Finding the biaxial strain in the (0001) plane that gives LaIn2BiO6 (P-3m1) a chosen volume per atom

The aim is to find the biaxial strain in the (0001) plane at which LaIn2BiO6 (P-3m1) has a volume per atom of 15.27 Å³, within 0.02 Å³. The runs use PBEsol in VASP 6.6.1. Calculations are available only at -2.4, -1.6, -0.8 and 0 %.

At 0 %, the first result is 15.33 Å³. The result so far was too high. Since stretching a crystal usually gives it more volume, the next run used -1.6 %. It gave 15.14 Å³. A straight line through the last two runs reaches the target at about -0.51 %. The nearest available setting is -0.8 %. It gives 15.24 Å³. The search ended without a suitable setting. The settings -0.8 % and 0 % are neighbours, and the target lies between their results. Neither result is within the tolerance. The closest is -0.8 %, with 15.24 Å³. Linear interpolation places the target of 15.27 Å³ at about -0.53 %.

A full list of the runs follows. The table keeps the order in which they were made.

| strain (%) | volume per atom (Å³) |
|---|---|
| 0 | 15.33 |
| -1.6 | 15.14 |
| -0.8 | 15.24 |